For GaAl3N4 (I-42m), the biaxial strain in the (100) plane is varied until the volume per atom is within 0.030 Å³ of 10.559 Å³. All runs use PBEsol in VASP 6.6.1. Calculations are available only at -4.5, -3, -1.5 and 0 %.

The first run, at 0 %, gives 10.697 Å³. The current value is too high. Since stretching a crystal usually gives it more volume, the next setting is -3 %, which gives 10.375 Å³.

A linear estimate based on the last two runs gives -1.3 %. The closest available setting is -1.5 %. It yields 10.543 Å³. This is within the tolerance, and the search ends.